Search among 10 selenium vacancies for a defect formation energy of 2.854 eV, tolerance 0.070 eV. Method: PBE+D3(BJ) in VASP, one candidate per run.

Maximum shift of a host atom for each candidate, known from earlier calculations:

\begin{tabular}{lrrr}
\hline
candidate & crystal structure & defect & max. shift of a host atom (Å) \\
\hline
MoSeS & P-6m2 & Se vacancy, cell of 23 atoms & 0.1 \\
Ta2WMoSe8 & Pmm2 & Se vacancy (next to 2 Ta and 1 W), cell of 23 atoms & 0.2 \\
Hf2TeSe2S & P3m1 & Se vacancy (site 2 of 2), cell of 23 atoms & 0.0 \\
Hf2Sn2Se5S3 & Pm & Se vacancy (site 4 of 5), cell of 23 atoms & 0.4 \\
TaWSe3S & P3m1 & Se vacancy (site 1 of 3), cell of 23 atoms & 0.1 \\
ScSb3Te2Se4 & R3m & Se vacancy (next to 3 Sb and 3 Sc), cell of 29 atoms & 0.3 \\
Hf2TiSe6 & P-3m1 & Se vacancy (site 2 of 3), cell of 35 atoms & 0.3 \\
Hf2TeSe3 & P3m1 & Se vacancy (site 3 of 3), cell of 23 atoms & 0.0 \\
In2SeS & P-6m2 & Se vacancy, cell of 31 atoms & 0.3 \\
Nb2W2Se3S5 & P3m1 & Se vacancy (site 1 of 3), cell of 35 atoms & 0.4 \\
\hline
\end{tabular}

For selenium vacancies, earlier results show a trend: those with a larger maximum shift of a host atom mostly have a lower defect formation energy. The search uses this.

The Se vacancy in In2SeS is calculated first and gives 2.140 eV. Too low. We choose the Se vacancy in MoSeS, with a smaller maximum shift of a host atom of 0.1 Å. It gives 2.843 eV. The target was 2.854 eV. This crystal meets it, so the search stops.